Screening crystals with the half-Heusler structure by bulk modulus

We want a crystal among 15 crystals with the half-Heusler structure whose bulk modulus is 82 GPa to within 5 GPa. Each candidate is calculated separately with PBEsol in VASP 6.6.1. Known volumes per atom from earlier calculations, one per candidate:

```
candidate  volume per atom (Å³)
ZrRuSb                   20.548
VWSi                     16.656
AlGaAu                   18.177
ZrPtSi                   18.653
TaRuAs                   17.203
MgPtSb                   20.572
HfNiGe                   16.119
YRuBi                    23.680
YNiBi                    21.741
LiInC                    12.791
CoSiGe                   13.480
NaZnP                    18.488
MgPdBi                   22.156
AuSiAs                   19.377
BaMgGe                   31.832
```

Earlier calculations on crystals with the half-Heusler structure show volumes per atom and bulk moduli mostly moving in opposite directions: a larger volume per atom tends to come with a lower bulk modulus. The search relies on this.

We begin with MgPtSb. Its bulk modulus comes out as 103 GPa. To bring the value down, the next choice has a larger volume per atom: MgPdBi, with 22.156 Å³, giving 80 GPa. This crystal is the match, and the search concludes.